Aim: find the biaxial strain in the (0001) plane at which La2LuYO6 (P3m1) has a mean nearest-neighbour distance of 2.295 Å, within 0.001 Å. Method: PBEsol, run in VASP 6.6.1. The available settings are -3, -2, -1 and 0 %, and no others.

The search begins at 0 %, which gives 2.310 Å. So far the result is too high. It is known that stretching a crystal usually moves its atoms apart. The search therefore moves to -2 %, which gives 2.294 Å. That is within the tolerance, so the search ends here.